## Screening crystals of two elements by their volume per atom

Here we search 14 crystals of two elements for one with a volume per atom of 9.7 Å³, accepting a deviation of 1.0 Å³. The calculations, made one candidate at a time, use PBE in VASP 6.6.1. For every candidate the mean atomic mass is already known, as listed in the following table.

```
candidate    structure  mean atomic mass (u)
NbTe           WC type                110.25
SiGe4            P-6m2                 63.72
TaBr5           I4/mmm                 96.75
SnSe            I4/mcm                 98.84
MnO               R-3m                 35.47
SiN          rock salt                 21.05
ReSb       zinc blende                153.99
Al8N5               Cm                 21.99
ScAs2            I-4m2                 64.93
Be2B3            P-3m1                 10.09
Si2I            P4/nmm                 61.02
Ti2W3         P6_3/mmc                129.45
Y2F              Pn-3m                 65.60
OsRe2           P6/mmm                187.55
```

Within crystals of two elements, earlier results show that the volume per atom is mostly larger when the mean atomic mass is higher. This observation guides the choice that follows.

For the first run we choose Al8N5, and obtain 12.9 Å³. Since the value is too high, the next candidate should have a lower mean atomic mass. We take Be2B3 (10.09 u) and find 8.1 Å³. From a straight line through the last two results we estimate a mean atomic mass of about 14.06 u. The best match among the remaining crystals is SiN (21.05 u), for which we find 9.6 Å³. With this result we have found the crystal we were looking for, and no further candidates need to be examined.